The biaxial strain in the (100) plane at which the density of ZrSnSe2S2 (Pm) reaches 5.096 g/cm³, within 0.006 g/cm³, is sought by calculations with LDA in CP2K 2026.2. Runs are possible only at the following settings: 0, +1.2, +2.4 and +3.6 %.

A value of 5.133 g/cm³ results from the initial run at 0 %. The value obtained so far is too high. Since stretching a crystal usually lowers its density, +1.2 % was run next, and 5.096 g/cm³ was obtained. The tolerance is met, and the search is concluded after two runs.